### Protocol: setting the mean nearest-neighbour distance of Ti6AlInC2 (P4/mmm) through the shear strain between [001] and [100]

The question here is which shear strain between [001] and [100] gives Ti6AlInC2 (P4/mmm) a mean nearest-neighbour distance of 2.258 Å, to within 0.001 Å. Calculations with r2SCAN, run in the unnamed plane-wave code, are used to answer it. Within this protocol, a run can be made at each of 0, +2.25, +4.5 and +6.75 %, and at no setting outside this list.

A first calculation at +6.75 % returns 2.252 Å. At the outer end of the range, the first run fell short of the target. This leaves one direction open, and the protocol continues with +4.5 %. The value obtained there is 2.258 Å. The result lies close enough to the target of 2.258 Å, and the search stops after two runs.